Target: a band gap of 4.972 eV for Li2S (antifluorite), to within 0.006 eV, by varying the strain along [111] under uniaxial stress. Calculations were done with G0W0@PBE in ABINIT 10.8.3. All structures were relaxed with PBEsol before these calculations. Calculations can only be run at the following settings: -3, -2, -1 and 0 %.

The run at -2 % comes out at 5.015 eV.

Too high, but a single run gives no direction, so we added a run at -1 %. It gives 5.055 eV.

A straight line through the last two runs reaches the target at about -3.1 %. The nearest available setting is -3 %, which gives 4.972 eV.

This is close enough to 4.972 eV, and the search ends after three runs.